Which strain along [100] under uniaxial stress brings the volume per atom of GaIn2P3 (Imm2) to 24.10 Å³, give or take 0.01 Å³? The calculations below, done with PBE+D3 in CP2K, settle it. As for the grid, it covers -0.75, 0, +0.75 and +1.5 % and nothing in between, since no other settings could be run.

Starting at +1.5 %, the result is 24.28 Å³.

The value so far is too high. Since stretching a crystal usually gives it more volume, the next setting to try is 0 %, which gave 24.10 Å³. Close enough: the result is within tolerance, and two runs were needed in total.